## Search among crystals of space group P4mm for a set minimum direct gap

We search 8 crystals of space group P4mm for a minimum direct gap of 1.269 eV, allowing 0.100 eV. The minimum direct gap of each candidate is computed separately with PBE in VASP. Earlier calculations give the formation energy of each candidate:

| candidate | formation energy (eV/atom) |
|---|---|
| Y3AlIn2N6 | −0.85 |
| ZrPbSe3 | −0.85 |
| Mg2HfTiO6 | −2.83 |
| PbZrO3 | −2.50 |
| Sr2TiPbO6 | −2.38 |
| SrCaTi2O6 | −3.14 |
| Pb2BrClF2 | −1.76 |
| W3MoO12 | −2.08 |

Candidates are chosen using a trend seen in earlier results for crystals of space group P4mm. Those with a higher formation energy mostly show a smaller minimum direct gap.

The calculation for W3MoO12, the first candidate, yields a minimum direct gap of 0.188 eV.

The result falls short of the target. We move to a lower formation energy and take Mg2HfTiO6 (−2.83 eV/atom), which yields 3.178 eV.

A linear estimate from the last two results gives a formation energy of about −2.35 eV/atom. The closest remaining candidate is Sr2TiPbO6, at −2.38 eV/atom, which yields 1.232 eV.

This is within the tolerance, so this crystal is the one sought.